# Matching a wanted band gap within a set of crystals that contain zirconium

Target: a band gap of 3.09 eV, with a tolerance of 0.20 eV. Candidates: 10 crystals that contain zirconium. Each is calculated in turn with HSE06 in VASP 6.6.1. Before these calculations, the structures were relaxed with PBEsol. Here are the candidates with their known mean atomic masses:

\begin{tabular}{lrr}
\hline
candidate & structure & mean atomic mass (u) \\
\hline
Sr2ZrTiO6 & I4/m & 41 \\
ZrHf3O8 & Pmm2 & 63 \\
ZrSiGe2O8 & P3m1 & 33 \\
ZrTi3O8 & P-42m & 30 \\
ZrHf3N4 & Pm-3m & 85 \\
ZrSiO4 & I4\_1/amd & 31 \\
Li2ZrO3 & C2/c & 26 \\
Sr2ZrSnO6 & I4/m & 48 \\
Ba4ZrHfPb2O12 & I4/mmm & 71 \\
Ba2ZrHfO6 & P4/mmm & 64 \\
\hline
\end{tabular}

The choice is guided by earlier results for crystals that contain zirconium, where a higher mean atomic mass mostly went along with a smaller band gap.

Candidate one: Sr2ZrSnO6. Result: 5.96 eV.

That result is too high, so a crystal with a higher mean atomic mass comes next: ZrHf3N4, whose mean atomic mass is 85 u. It gives 0.00 eV.

From the last two results, a linear estimate places the target at a mean atomic mass of about 66 u. Among the candidates left, Ba2ZrHfO6 with 64 u is nearest. It gives 4.87 eV.

The linear estimate from the last two results points to a mean atomic mass near 72 u. The nearest remaining crystal is Ba4ZrHfPb2O12 (71 u), which gives 1.51 eV.

The search comes up empty this time. Every result so far, together with the rule we followed, points to a mean atomic mass between 64 u and 71 u for the wanted crystal. Yet no untried candidate has a value in that window. Ba4ZrHfPb2O12 came closest, with 1.51 eV.